We have 12 crystals of space group Pmma, and we want to find one with a density of 6.370 g/cm³, within 0.400 g/cm³. The density is calculated with PBE in VASP, one candidate at a time.

To guide the search, we can use the mean atomic mass, which is known for all candidates. Here it is:

| candidate | mean atomic mass (u) |
|---|---|
| SmH3 | 38 |
| TiPt | 121 |
| Ge4S | 65 |
| Bi | 209 |
| NiGe | 66 |
| Ti3Al | 43 |
| Pt2Te | 173 |
| ZrTa2N4 | 73 |
| KNa | 31 |
| Si4S | 29 |
| Ba2S | 102 |
| CaHf | 109 |

When we choose among the candidates, a pattern from earlier results helps. In crystals of space group Pmma, those with a higher mean atomic mass mostly also have a higher density.

We start with KNa, whose density comes out as 0.959 g/cm³.

Since the value is too low, a crystal with a higher mean atomic mass is chosen next. This is CaHf, with 109 u, and it gives 6.245 g/cm³.

This matches the target of 6.370 g/cm³, so this crystal is the one we were looking for. The search took two runs.